### Target electron affinity across films that contain bismuth

Among 8 films that contain bismuth, one with an electron affinity of 3.483 eV, within 0.020 eV, is sought. Each candidate gets a separate PW91 calculation in GPAW 26.7.0. Before these calculations, all structures had been relaxed with PBE.

The band gap of every candidate is known from earlier calculations:

```
candidate            crystal structure                     film  band gap (eV)
SrAuBi(11-20)                 P6_3/mmc                    9.8 Å          0.353
In2BiSb(11-20)                     R3m                    9.5 Å          0.461
Cd2Si2BiAs3(11-20)                   –   8 Å, Bi at the surface          0.233
InBi(110)                            –  10 Å, Bi at the surface          0.192
AlBiO3(100)                       C2/m                   11.8 Å          2.479
AgBiS2(11-20)                     R-3m                    4.0 Å          1.383
Al4Ga6Bi5Sb5(11-20)                  –   9 Å, Bi at the surface          0.597
In2BiAs(110)                         –  10 Å, As at the surface          0.187
```

Among films that contain bismuth, earlier results link a larger band gap to a smaller electron affinity in most cases. The search uses this.

The first candidate is In2BiAs(110), with an electron affinity of 4.464 eV. The value exceeds the target, which points to a larger band gap. AlBiO3(100), with 2.479 eV, gives 3.480 eV. That matches the target of 3.483 eV, so this is the crystal sought. The search ends after two runs.